### Biaxial strain in its plane required for a target minimum direct gap in BiTeI (single layer)

Calculations with HSE03 in VASP 6.6.1 determine the biaxial strain in its plane at which the minimum direct gap of BiTeI (single layer) comes to 2.381 eV, within 0.006 eV. Structures used here come from an earlier relaxation with PBEsol. The available settings are limited to -1, 0, +1 and +2 %.

At 0 %, the first result is 2.363 eV. The first value falls short of the target. A run at +1 % is needed to show the direction and yields 2.325 eV. The value moved away from the target. A run at -1 %, in the opposite direction, gives 2.395 eV. No available setting meets the target of 2.381 eV. The results for the neighbouring settings -1 % and 0 % bracket it, but both lie outside the tolerance. -1 % comes closest, at 2.395 eV. A straight line between the two results crosses the target near -0.6 %.